We search 11 films that contain selenium for a surface energy of 0.26 J/m², within 0.01 J/m², calculating one candidate at a time with MACE-MPA-0 in MACE. We know the mean nearest-neighbour distance of every candidate from earlier calculations. The table shows them.

```
candidate,crystal structure,film,mean nearest-neighbour distance (Å)
Hg2TeSe(11-20),P3m1,9.1 Å,2.7088
Zn3TeSeS(100),Imm2,6.1 Å,2.4218
Cd3TeSeS(100),Imm2,6.5 Å,2.6250
NaCuSe(100),P4/nmm,4.0 Å,2.5451
Cd2SeS(11-20),R3m,6.4 Å,2.5534
Cd5SeS4(100),Imm2,4.2 Å,2.5052
Bi2Se3(001),Pnma,5.7 Å,2.7178
Bi2SeO2(101),I4/mmm,7.5 Å,2.3486
FeSe2(100),Pnnm,9.4 Å,2.2896
Pt3Te2Se4(100),C2/m,6.7 Å,2.5232
HgSe(110),zinc blende,19.9 Å,2.6768
```

Among films that contain selenium, a larger mean nearest-neighbour distance mostly goes with a lower surface energy, judging by earlier results. That guides our choice here. The first candidate is Bi2Se3(001), which gives 0.21 J/m². Since we're below the target, we try Hg2TeSe(11-20), with its smaller mean nearest-neighbour distance of 2.7088 Å. It gives 0.06 J/m². That goes against the rule of thumb: Hg2TeSe(11-20) takes us away from the target. Clearly mean nearest-neighbour distance isn't the whole story, so we continue. Since we're below the target, we try Cd3TeSeS(100), with its smaller mean nearest-neighbour distance of 2.6250 Å. It gives 0.26 J/m². This crystal fits 0.26 J/m², and the search ends here after three runs.